Which of 14 crystals of space group Pm-3m has a Debye temperature of 734 K, within 10 K? I calculate the Debye temperature with PBE in the unnamed plane-wave code, one candidate at a time. For each candidate, the mean nearest-neighbour distance is known from earlier calculations and is given here.

```
candidate    mean nearest-neighbour distance (Å)
BaEu3O4                                    2.606
Ti8Mn4BeOs3                                2.613
ZnCd3O4                                    2.341
ZnSn3Te4                                   3.134
Ba3EuO4                                    2.735
SrEu3O4                                    2.549
Hf3InN4                                    2.305
Ba3SrO4                                    2.746
La4BiSb3                                   3.287
Ge4Se3S                                    2.806
Eu3CoO4                                    2.456
MnSn3Te4                                   3.141
Ta4SiC3                                    2.330
Sc3HfN4                                    2.256
```

Among crystals of space group Pm-3m, a larger mean nearest-neighbour distance mostly goes with a lower Debye temperature, as earlier results show. This tells me which candidate to try.

First I calculate Ta4SiC3, which gives 494 K. The result lies below the target. Next I take Sc3HfN4, with a smaller mean nearest-neighbour distance of 2.256 Å, and obtain 738 K. With this crystal I have found the one with 734 K, after two runs in all.